## Search over biaxial strain in the (001) plane for a chosen maximum atomic spin moment of MnCoPt2B2 (Cm)

Search over biaxial strain in the (001) plane for MnCoPt2B2 (Cm): the maximum atomic spin moment should come to 2.84 μB within 0.01 μB. Calculations: PBEsol, Quantum ESPRESSO 7.5. Calculations can be done at 0, +1.2, +2.4 and +3.6 % only.

Initial setting +1.2 % gives 2.75 μB.
The value is below the target, and the direction is not yet known. Second run at 0 % gives 2.67 μB.
From a linear estimate, the target lies at about +2.5 %. Running the nearest setting, +2.4 %: 2.84 μB.
Within tolerance at +2.4 % (2.84 μB). Total: three runs.